**Maximum zone-centre phonon frequency without LO shift screening of crystals that contain gallium**

Goal: pick, from 10 crystals that contain gallium, a crystal with a maximum zone-centre phonon frequency without LO shift of 666.28 cm⁻¹ within 20.00 cm⁻¹. The maximum zone-centre phonon frequency without LO shift comes from MACE-MPA-0 runs in MACE, one candidate at a time.

The following table gives the mean nearest-neighbour distance of the candidates, taken from earlier calculations.

| candidate | structure | mean nearest-neighbour distance (Å) |
|---|---|---|
| V3Ga2Fe3C2 | P-4m2 | 2.0741 |
| Al5Ga5P2C6 | P3m1 | 2.0544 |
| LiGa2Ni | Heusler | 2.5592 |
| GaIn2BTe6 | P-6m2 | 2.6566 |
| LaGaO3 | R-3c | 2.0838 |
| GaSbP2 | P-4m2 | 2.4601 |
| Ga2AsP | R3m | 2.4079 |
| Lu2MgGa | Heusler | 3.1104 |
| Al2GaAs3 | P3m1 | 2.4779 |
| GaBSbAs | P3m1 | 2.3355 |

Within crystals that contain gallium, a larger mean nearest-neighbour distance mostly means a lower maximum zone-centre phonon frequency without LO shift, as earlier results show. This trend steers the selection.

First, LiGa2Ni yields 381.79 cm⁻¹.

The value undershoots, so we select Al5Ga5P2C6, whose mean nearest-neighbour distance of 2.0544 Å is smaller. This gives 708.37 cm⁻¹.

The linear estimate from the last two results points to a mean nearest-neighbour distance near 2.1195 Å. We take LaGaO3 (2.0838 Å), the nearest of those left, and get 659.63 cm⁻¹.

That value meets the target, which identifies this crystal and ends the search.